Matching a target lattice parameter a in EuS (rock salt) by varying the share of S replaced by Se

The share of S replaced by Se is sought at which the lattice parameter a of EuS (rock salt) reaches 5.71 Å, within 0.01 Å. This is answered by calculations with PBEsol in VASP 6.6.1. Runs are possible only at 0, 25, 50, 75 and 100 %.

The first run is made at 100 %. It gives 5.96 Å. Too high a value was returned by the first run. That run had been made at an extreme setting. For this reason the remaining candidates all lie on one side, and 75 % is taken next. The result is 5.90 Å. The target is approached but not reached. A run further on, at 50 %, gives 5.84 Å. The step went the right way. It fell short, so 0 % is taken next. It gives 5.71 Å. The target of 5.71 Å is therefore reached within the tolerance. The search stops here.